### Which of the crystals of four elements has the wanted effective hole mass

The target is an effective hole mass of 1.41 mₑ, with a tolerance of 0.07 mₑ, among 14 crystals of four elements. Each candidate is calculated separately with r2SCAN in the unnamed code.

Earlier calculations give the minimum direct gap for every candidate, listed below.

| candidate | structure | minimum direct gap (eV) |
|---|---|---|
| YAl2BiO6 | R32 | 3.210 |
| Mg4Cu4AsP3 | P-43m | 0.868 |
| SrAgBiSe3 | P2_1/m | 1.210 |
| ScAl2In3N6 | P31m | 1.707 |
| CsNbWO6 | Imma | 3.390 |
| Al2Ga2SbP3 | Amm2 | 0.553 |
| Mg2Cd3Sn3O8 | C2 | 1.417 |
| LaLuAl2O6 | R32 | 5.457 |
| La2Ag2Si3O10 | I4/mmm | 2.001 |
| TaAlPb2O6 | Pmm2 | 2.062 |
| Al3AuAs2Se2 | P-4m2 | 1.037 |
| Zn5CdTe5S | P3m1 | 0.667 |
| BaCaZr2O6 | Cmmm | 3.891 |
| Cs3La3Si2Cl4 | Cc | 0.963 |

The choice follows a trend seen in earlier results for crystals of four elements: those with a larger minimum direct gap mostly have a larger effective hole mass as well.

Starting with Al3AuAs2Se2, the calculated effective hole mass is 0.36 mₑ.

The result is below the target, so I moved to a crystal with a larger minimum direct gap, namely CsNbWO6 at 3.390 eV. It gives 1.58 mₑ.

From the last two results, the linear estimate is a minimum direct gap of about 3.062 eV. Among those left, YAl2BiO6 is nearest with 3.210 eV. It gives 1.25 mₑ.

The closest we got was 1.25 mₑ for YAl2BiO6. Based on the computed values and the rule the search followed, the minimum direct gap we are looking for should lie between 3.210 eV and 3.390 eV. There is no untried candidate in that range, so the search stops here.